This section looks at the band gap of Mg2VInO6 (Cc). We look for the biaxial strain in the (001) plane where it equals 2.08 eV, within 0.02 eV. All runs use SCAN in VASP. The crystal structures were relaxed with r2SCAN before these calculations. The runs are limited to 0, +1, +2 and +3 %.

We begin with a run at 0 %. It gives 2.39 eV. The search started at one end of the range, and the result was too high. That leaves only the settings on one side. I chose +1 % for the next run. The result was 2.29 eV.

A straight line through the last two runs reaches the target at about +3.1 %. The nearest setting we can use is +3 %. It gives 2.07 eV. This is within the tolerance of the target, so the search ends.